## Finding the biaxial strain in the (100) plane that gives Al8Cu4AgIr3 (Cm) a chosen strain normal to the plane

The aim is to find the biaxial strain in the (100) plane at which the strain normal to the plane of Al8Cu4AgIr3 (Cm) reaches -0.4 %, within 0.1 %. Calculations with PBE in the unnamed plane-wave code answer this. The available runs cover the settings -1, -0.5, +0.5 and +1 %. No other setting can be run.

The first run, at +1 %, gives -0.7 %.

The value obtained so far was too low. It is known that a crystal that is stretched in a plane usually gets thinner across it. The next run therefore used +0.5 %, on the side this points to. It gave -0.4 %. The result meets the target of -0.4 % within the tolerance. No further run is needed, and the search ends after two runs.